Which of 9 crystals of 5 elements has a formation energy of -2.48 eV/atom, within 0.08 eV/atom? Candidates were calculated one at a time using PBE in VASP.

For all candidates, the mean atomic mass was available beforehand, as listed below.

| candidate | structure | mean atomic mass (u) |
|---|---|---|
| Al4Co2NiCuRu4 | C2/m | 63 |
| Ni2PtRuSi2Ge2 | P1 | 77 |
| SrCaNbFeO6 | F-43m | 37 |
| LuScAlBiO6 | R3 | 55 |
| Ta2Nb2RuMoN6 | P-6 | 69 |
| SrCaTiRuO6 | P4mm | 37 |
| ZrHfSi2N4O2 | P1 | 41 |
| SrFeReAsO6 | R3 | 50 |
| Al4Ga4SiGe3O20 | P1 | 30 |

The candidates were ordered using a trend found in earlier results for crystals of 5 elements: those with a higher mean atomic mass mostly had a higher formation energy.

The first candidate was Ni2PtRuSi2Ge2, with a formation energy of -0.45 eV/atom. To bring the value down, a lower mean atomic mass was needed. SrCaNbFeO6, at 37 u, was calculated and returned -2.48 eV/atom. This crystal matched the requirement, and the search ended after two runs.